Here, 10 crystals that contain carbon are candidates, and the task is to find one whose product of resistivity and mean free path is 17.805 ×10⁻¹⁶ Ω m², within 0.400 ×10⁻¹⁶ Ω m². Product of resistivity and mean free path is calculated for each in turn with PBE in VASP. From earlier calculations, the Fermi velocity is known for every candidate:

| candidate | structure | mean Fermi velocity (×10⁵ m/s) |
|---|---|---|
| ZrCrCN | R3m | 3.24 |
| VWPC | R3m | 3.42 |
| ZrTiC2 | R-3m | 5.49 |
| LuFeC2 | Amm2 | 2.25 |
| TaC | rock salt | 9.47 |
| Nb2PC | P3m1 | 3.68 |
| TiCrC | R3m | 2.29 |
| NbCrCN | P3m1 | 2.58 |
| TaNbC2 | P4/mmm | 8.47 |
| ZrTaC2 | P4/mmm | 7.38 |

Among crystals that contain carbon, a higher Fermi velocity has mostly gone with a smaller product of resistivity and mean free path in earlier results. The search uses this as a guide. The first candidate is TaNbC2, with a product of resistivity and mean free path of 7.281 ×10⁻¹⁶ Ω m². Since the result is too low, Nb2PC is chosen for its lower Fermi velocity (3.68 ×10⁵ m/s). It gives 12.372 ×10⁻¹⁶ Ω m². Too low. Next comes LuFeC2, whose Fermi velocity is lower at 2.25 ×10⁵ m/s, and it gives 17.866 ×10⁻¹⁶ Ω m². This meets the target: LuFeC2 gives 17.866 ×10⁻¹⁶ Ω m², after three runs.